We searched 11 crystals that contain iridium for a maximum atomic spin moment of 0.551 μB (within 0.100 μB). The maximum atomic spin moment of each candidate was computed in turn with r2SCAN in VASP.

For reference, the table below lists the mean nearest-neighbour distance of each candidate, taken from earlier calculations.

```
candidate    structure  mean nearest-neighbour distance (Å)
CoNiCuIr          P3m1                               2.4932
Ni4Ir5          I4/mmm                               2.6032
Co6NiIr          P-6m2                               2.4695
Ir3WO8            Immm                               1.9646
Ca2IrSnO6       P4/mmm                               2.1413
Fe4Ni4Ir        I4/mmm                               2.4855
CoNi2Ir3Si3       P3m1                               2.3212
FeNi2Ir3Si3       P3m1                               2.3305
Co7Ir3            P3m1                               2.4885
CoIrMo2           P3m1                               2.6351
HfFeIr6          Fm-3m                               2.7488
```

For crystals that contain iridium, earlier results indicate that the maximum atomic spin moment is mostly larger where the mean nearest-neighbour distance is larger. We rely on this when choosing candidates.

We begin with FeNi2Ir3Si3, whose maximum atomic spin moment comes out at 2.461 μB. The result exceeds the target, which points to a smaller mean nearest-neighbour distance. We therefore take Ir3WO8 (1.9646 Å) and obtain 0.227 μB. Since the value is too low, the next candidate should have a larger mean nearest-neighbour distance. We chose Ca2IrSnO6, with 2.1413 Å, and found 0.580 μB. This meets the target of 0.551 μB within the tolerance, so the search ends with this crystal.